The question is which of 9 crystals that contain aluminium has a bulk modulus of 197.6 GPa, within 6.0 GPa. The bulk modulus is calculated with PET-OMat-S in UPET, one candidate at a time. From earlier calculations, the formation energy of each candidate is already known:

| candidate | formation energy (eV/atom) |
|---|---|
| AlRu (CsCl type) | −0.63 |
| TiAlNiCu (P4mm) | −0.36 |
| Al5In2Sb5P2 (Cm) | −0.20 |
| Sc5AlN6 (C2/m) | −1.80 |
| Al10WMo (P312) | −0.19 |
| AlGaIn10N12 (I-42m) | −0.10 |
| AlN (wurtzite) | −1.47 |
| AlGa2In3As6 (P1) | −0.30 |
| NbAl6W (Cmmm) | −0.28 |

To pick the next candidate, it helps that earlier results for crystals that contain aluminium show the bulk modulus mostly falling as the formation energy rises: a higher formation energy tends to mean a lower bulk modulus.

The first candidate is AlN, and its bulk modulus comes out as 189.3 GPa.

That is too low, so a crystal with a lower formation energy comes next: Sc5AlN6, whose formation energy is −1.80 eV/atom. It gives 198.3 GPa.

This crystal matches 197.6 GPa within tolerance, which ends the search.